**Worked example: searching crystals of space group P-3m1 for a given mean nearest-neighbour distance**

Problem: which of 12 crystals of space group P-3m1 has a mean nearest-neighbour distance of 1.99 Å, within 0.03 Å? The mean nearest-neighbour distance is calculated for one candidate at a time with MACE-MPA-0 in MACE. Already available for each candidate is its mean atomic mass, as listed here.

| candidate | mean atomic mass (u) |
|---|---|
| YInCu2O4 | 49.35 |
| AlMoN2 | 37.74 |
| Al3Rh2Ir | 79.83 |
| HfTi2CN2 | 52.37 |
| Zr4SeC2S | 62.49 |
| VCrAs2 | 63.20 |
| Ni2SnBi | 111.27 |
| Y3Al2GaO9 | 35.63 |
| Cs2CoNiCl6 | 59.61 |
| MgNiO2 | 28.75 |
| Pb6Te5Se | 163.35 |
| TiCrS2 | 41.00 |

Among crystals of space group P-3m1, earlier results show that the mean nearest-neighbour distance is mostly larger where the mean atomic mass is higher. This rule guides the search.

To start, we take HfTi2CN2, which gives 2.17 Å. To bring the value down, Y3Al2GaO9 is calculated (mean atomic mass 35.63 u, lower): 2.00 Å. Here we have found the crystal in question, and no further run is needed.